Biaxial strain in the (0001) plane as a control on the band gap of Sc2CS (P3m1)

My aim in this section is to find the biaxial strain in the (0001) plane at which Sc2CS (P3m1) attains a band gap of 1.18 eV, to within 0.01 eV. The calculations were done with PBE, using VASP 6.6.1. The available data are limited to the settings -2.25, -1.5, -0.75 and 0 %.

The run at 0 %, with which I began, gives 1.29 eV. I began at one end of the range of settings, and the result there was too high. All remaining candidates lie on the opposite side, so the second run uses -0.75 %. It gives 1.25 eV. From the last two runs, a linear estimate puts the target at roughly -2.06 %. At -2.25 %, the nearest available setting, the result is 1.15 eV. Drawing a straight line through the two most recent points, I expect the target at about -1.80 %. The nearest setting I can use is -1.5 %, giving 1.20 eV. The closest I can get is -1.5 %, which gives 1.20 eV. The target of 1.18 eV lies between the results for -2.25 % and -1.5 %, neighbouring settings with no other available setting between them, and neither is within the tolerance. Joining the two results by a straight line, I find the target at about -1.80 %.

For reference, I collect every run from this section in the following table, in the order in which they were carried out.

```json
[
  {"strain (%)": 0, "band gap (eV)": 1.29},
  {"strain (%)": -0.75, "band gap (eV)": 1.25},
  {"strain (%)": -2.25, "band gap (eV)": 1.15},
  {"strain (%)": -1.5, "band gap (eV)": 1.20}
]
```